### Setting the minimum optical phonon frequency of BN (P-6m2) through the choice of biaxial strain in the (0001) plane

At which biaxial strain in the (0001) plane does the minimum optical phonon frequency of BN (P-6m2) come to 57.3 cm⁻¹, within 0.4 cm⁻¹? This is determined with r2SCAN+rVV10 in VASP. Runs exist for 0, +1.5, +3 and +4.5 % and for no other setting.

A first run at 0 % gives 55.0 cm⁻¹. The value from the first run, made at an extreme setting, is below the target. The search therefore moves to the settings on one side, starting with +3 %, which gives 58.1 cm⁻¹. With the target between the values at 0 % and +3 %, the next run is at the intermediate setting +1.5 %. It gives 57.1 cm⁻¹. This is within tolerance of the target, and the search ends.